Finding the share of Mn replaced by Fe that gives LiMnAsO4 (Pnma) a target lattice parameter a

The task is to find the share of Mn replaced by Fe at which LiMnAsO4 (Pnma) has a lattice parameter a of 10.60 Å, to within 0.01 Å. The calculations use r2SCAN in the unnamed code. We can only run the calculation at the following settings: 0, 25, 50, 75 and 100 %.

We begin with 0 %, which gives 10.70 Å.

The first run used a setting at one end of the range, and its value came out too high. That leaves only settings on one side, so the next run uses 50 %, which gives 10.64 Å.

The linear estimate from the two latest results is about 83 %. The closest setting to that is 75 %, which gives 10.60 Å.

Since this lies within the tolerance, we stop here.